The transverse strain of Nb2W2As3P5 (Cm) as a function of strain along [010] under uniaxial stress

At which strain along [010] under uniaxial stress does the transverse strain of Nb2W2As3P5 (Cm) come to -0.41 %, to within 0.04 %? This question is addressed through r2SCAN calculations carried out in VASP. The runs are restricted to -2, -1, +1 and +2 %, and no other settings are available.

The initial run was made at -1 % and produced 0.21 %. Because a crystal that is stretched in one direction usually shrinks across it, a value that is too high indicates which side of the range to pursue. The run at +1 % was chosen on that basis and yields -0.21 %. A straight line through the last two runs reaches the target at about +2.0 %. The nearest available setting is +2 %, which gave -0.44 %. The result is within the tolerance, so no further runs are required.

All of the runs discussed in this section are collected below in chronological order.

```
strain (%),transverse strain (%)
-1,0.21
1,-0.21
2,-0.44
```